The aim is to find the biaxial strain in the (100) plane at which Al3Ga2As2P3 (Cm) has a volume per atom of 21.437 Å³, to within 0.070 Å³. Calculations use PBE in VASP. We can run the calculation at -4.5, -3, -1.5 and 0 %, but not at any other setting.

At 0 %, the first result is 21.918 Å³. So far the result is too high. It is known that stretching a crystal usually gives it more volume. This points to -3 % as the next setting, which yields 21.026 Å³. A straight line through the last two runs reaches the target at about -1.6 %. The nearest available setting is -1.5 %, which gives 21.466 Å³. This is within the tolerance, so the search stops here.

All runs so far are collected below in the order they were carried out.

| strain (%) | volume per atom (Å³) |
|---|---|
| 0 | 21.918 |
| -3 | 21.026 |
| -1.5 | 21.466 |